Which of 13 crystals of three elements reaches a band gap of 3.8 eV, within 0.1 eV? We answer this with PBEsol in Quantum ESPRESSO 7.5, calculating one candidate at a time. Below, we list the mean atomic mass that is already known for each candidate.

\begin{tabular}{lrr}
\hline
candidate & structure & mean atomic mass (u) \\
\hline
Al2GaN3 & P4/nmm & 28 \\
Zn2HgS3 & Imm2 & 71 \\
FeNi2Pt & R-3m & 92 \\
MnGeO3 & R-3 & 35 \\
ScTlS2 & R-3m & 78 \\
GaSiO3 & P-31m & 29 \\
ZnSnN2 & P3m1 & 53 \\
CrCoSb4 & P2/m & 100 \\
CaZnTe2 & R-3m & 90 \\
Na2PtO2 & Immm & 55 \\
LiNb2O5 & Pmmn & 34 \\
TiGeC2 & P6\_3mc & 36 \\
VInO4 & P2/c & 38 \\
\hline
\end{tabular}

For crystals of three elements, earlier results link a higher mean atomic mass to a smaller band gap in most cases, and the choice of the next candidate follows this trend.

1. First, we calculate MnGeO3 and obtain 1.1 eV.
2. Too low, so we choose GaSiO3, whose mean atomic mass is lower at 29 u. Its result is 3.8 eV.

The result falls within the tolerance of the target, so this crystal is the one sought, found after two runs.